### Matching a target density of states near the Fermi level within a set of films that contain vanadium

To find a crystal with a density of states near the Fermi level of 0.45 states/eV per atom (tolerance 0.03 states/eV per atom) among 13 films that contain vanadium, we calculated candidates individually with r2SCAN in the unnamed plane-wave code. Earlier calculations provide the mean nearest-neighbour distance for every candidate, as given below.

| candidate | crystal structure | film | mean nearest-neighbour distance (Å) |
|---|---|---|---|
| TaV2MoC4(010) | C2/m | 6.0 Å | 1.99 |
| VNi3(100) | I4/mmm | 7.1 Å | 2.40 |
| TiV2C2(11-20) | R-3m | 5.9 Å | 1.95 |
| VW3(010) | Cmmm | 11.1 Å | 2.65 |
| ZrTiVN3(11-20) | P3m1 | 6.1 Å | 1.99 |
| VRh5Ir3(100) | – | 8 Å, Ir at the surface | 2.58 |
| VWN2(100) | Imm2 | 8.4 Å | 2.05 |
| V8N(100) | P4_2/mnm | 8.6 Å | 2.20 |
| VRu(110) | CsCl type | 16.8 Å | 2.53 |
| NbVC2(11-20) | P-6m2 | 8.8 Å | 2.04 |
| V3Al2WC2(11-20) | P3m1 | 7.3 Å | 2.14 |
| ZrV2CN2(11-20) | P3m1 | 6.1 Å | 1.94 |
| V2In(100) | I4/mmm | 4.7 Å | 2.48 |

Among films that contain vanadium, a larger mean nearest-neighbour distance has mostly gone with a higher density of states near the Fermi level in earlier results. The search was guided by this relation. For VNi3(100), the first candidate, the calculated density of states near the Fermi level is 1.15 states/eV per atom. Being too high, the value calls for a smaller mean nearest-neighbour distance. For ZrV2CN2(11-20), with 1.94 Å, the result is 0.44 states/eV per atom. Since its value matches the target of 0.45 states/eV per atom within the tolerance, this crystal is the one that was looked for.